# Tuning the lattice parameter c of Al3NiRu (I4mm) through the pressure

The aim of this part of the work was to locate the pressure for which the lattice parameter c of Al3NiRu (I4mm) equals 13.8681 Å within a tolerance of 0.0100 Å. The calculations were carried out with PET-OMat-S in UPET 0.3.1. Since runs are possible only at 0, 2.5, 5 and 7.5 GPa, the answer is restricted to these values.

The first calculation, at 0 GPa, gives 14.0484 Å. It is known that pressure usually shortens the lattice parameters. As the current result was too high, this pointed to 5 GPa as the next setting, and the run there gave 13.9035 Å. The last step moved the value in the right direction but not far enough, so we continued to 7.5 GPa, which gives 13.8394 Å. No available setting reached the target of 13.8681 Å within the tolerance. Although it lies between the results for the adjacent settings 5 GPa and 7.5 GPa, both miss it, with 7.5 GPa coming closest at 13.8394 Å. A straight line between the two results would reach the target at about 6.4 GPa.